The aim is to find the biaxial strain in the (111) plane at which the minimum direct gap of Ge3N4 (I-43d) reaches 1.79 eV, to within 0.03 eV. This is answered with PBEsol calculations in GPAW. Runs may be carried out at -1.5, -0.75, 0, +0.75 and +1.5 %, and at no other settings.

Run one is made at −0.75 % and gives 1.89 eV.
That is too high, but which way to go is not yet known from one run. A trial at −1.5 % gives 1.99 eV.
Fitting a straight line to the last two results puts the target at roughly 0.00 %. The closest setting that can be used is 0 %, and it gives 1.78 eV.
The target is reached to within tolerance, and the search ends.